### Which of the crystals that contain sulfur has the wanted density

Among 14 crystals that contain sulfur, which one has a density of 3.1 g/cm³, within 0.1 g/cm³? Calculations with rev-vdW-DF2 in CP2K 2026.2 check one candidate at a time.

For every candidate, the mean atomic mass is already available:

```
candidate,structure,mean atomic mass (u)
TlS,I4/mcm,118
WMo3Te4Se3S,Pm,104
ReMoTe2S2,P-6m2,100
WMoSe3S,P3m1,91
SbSI,Pnma,94
Pt4TeSe4S3,Pm,110
Ti4Se7S,P3m1,65
AgCSN,R3m,41
HfSn2S6,C2/m,68
ZrReS4,P-6m2,68
NbS2,R-3m,52
W3MoTe3SeS4,Pm,103
In2TeS,Ima2,97
NbMoSe3S,P3m1,76
```

Earlier results for crystals that contain sulfur help here. In these, the density is mostly higher when the mean atomic mass is higher.

1. The first candidate is NbMoSe3S. Its density comes out as 6.1 g/cm³.
2. This is too high, so we need a lower mean atomic mass. AgCSN has 41 u. Its result is 3.1 g/cm³.

This is the crystal we were looking for.